At what biaxial strain in the (0001) plane does the lattice thermal conductivity at 300 K of CaZn2P2 (P-3m1) come to 5.6 W/(m K), within 0.2 W/(m K)? This is settled by calculations with VASP using PBEsol. Because runs can be performed only at -3, -1.5, 0, +1.5 and +3 %, the discussion that follows is confined to these settings.

The search begins at +1.5 %, where the result is 6.0 W/(m K).

This value is too high, and since a single run cannot show which direction to take, a second run is made at 0 %, giving 6.9 W/(m K).

The last step went the wrong way, so the next run is made on the other side, at +3 %, giving 5.0 W/(m K).

Although the neighbouring settings +1.5 % and +3 % bracket the target of 5.6 W/(m K), neither result lies within the tolerance, so no setting meets the requirement. Of the two, +1.5 % comes closest with 6.0 W/(m K), and linear interpolation places the target at about +2.1 %.